### Search over strain along [110] under uniaxial stress for a chosen mean nearest-neighbour distance of Ba2ZrTiO6 (Fm-3m)

The mean nearest-neighbour distance of Ba2ZrTiO6 (Fm-3m) depends on the strain along [110] under uniaxial stress, and LDA runs in VASP are used to find where it reaches 2.1489 Å, within 0.0007 Å. The workflow accepts -1.5, -1, -0.5 and 0 % as settings and no others.

A first calculation at 0 % gives 2.1578 Å.

The result is too high, and because stretching a crystal usually moves its atoms apart, the search moves to -0.5 %. This run gives 2.1532 Å.

A straight line through the last two runs reaches the target at about -0.97 %. The nearest available setting is -1 %, which gives 2.1486 Å.

The target of 2.1489 Å is met within the tolerance after three runs.